At which biaxial strain in the (010) plane does the mean nearest-neighbour distance of CsCu2I3 (Cmcm) reach 2.8538 Å, within 0.0007 Å? Calculations with PET-OMat-S in UPET answer this. Only the settings 0, +0.75, +1.5 and +2.25 % are available for calculation.

At 0 %, the calculation returns 2.8452 Å. The current value is too low. It is known that stretching a crystal usually moves its atoms apart, so the search shifts to +0.75 % and finds 2.8496 Å.

A linear estimate from the last two results points to about +1.47 %. We run the closest setting, +1.5 %, and get 2.8543 Å. The value falls inside the tolerance around the target, which ends the search after three runs.